**Progress on finding a wanted electron affinity among films with (11-20) faces**

Among 11 films with (11-20) faces, we look for an electron affinity of 2.69 eV within 0.10 eV, running HSE06 calculations in VASP for one candidate at a time. All structures have already been relaxed with PBEsol, and we use them as they are. For each candidate, the band gap is already known from earlier calculations:

```json
[
  {"candidate": "SnPbSeS(11-20)", "crystal structure": "R3m", "film": "12.6 Å", "band gap (eV)": 1.6},
  {"candidate": "Ga4InP5(11-20)", "crystal structure": "R3m", "film": "5.9 Å", "band gap (eV)": 1.0},
  {"candidate": "AlGaSbP(11-20)", "crystal structure": "P3m1", "film": "8.2 Å", "band gap (eV)": 1.8},
  {"candidate": "Al3GaSb4(11-20)", "crystal structure": "R3m", "film": "10.9 Å", "band gap (eV)": 1.0},
  {"candidate": "Al4AsP3(11-20)", "crystal structure": "R3m", "film": "9.8 Å", "band gap (eV)": 1.6},
  {"candidate": "ScAlN2(11-20)", "crystal structure": "P3m1", "film": "8.3 Å", "band gap (eV)": 3.1},
  {"candidate": "MgZn2CdS4(11-20)", "crystal structure": "P3m1", "film": "9.8 Å", "band gap (eV)": 3.6},
  {"candidate": "Al2AsP(11-20)", "crystal structure": "P3m1", "film": "7.9 Å", "band gap (eV)": 2.5},
  {"candidate": "Sn2PbS3(11-20)", "crystal structure": "P-3m1", "film": "8.2 Å", "band gap (eV)": 1.4},
  {"candidate": "ScGaN2(11-20)", "crystal structure": "P3m1", "film": "6.7 Å", "band gap (eV)": 3.1},
  {"candidate": "Si(11-20)", "crystal structure": "P6_3/mmc", "film": "5.7 Å, H-capped", "band gap (eV)": 3.0}
]
```

Among films with (11-20) faces, a larger band gap mostly goes with a smaller electron affinity, according to earlier results. The search uses this to pick candidates.

The search begins with Ga4InP5(11-20). Its electron affinity is 4.72 eV.

To bring the value down, we take ScAlN2(11-20), a crystal with a larger band gap of 3.1 eV. The result is 1.80 eV.

By linear estimate from the last two results, the target lies near a band gap of 2.5 eV. The closest remaining candidate, Al2AsP(11-20) at 2.5 eV, gives 3.68 eV.

The linear estimate through the last two points is a band gap of 2.8 eV. The nearest candidate still open is Si(11-20), with 3.0 eV. The result is 2.74 eV.

The result identifies this crystal as the one sought, which completes the search.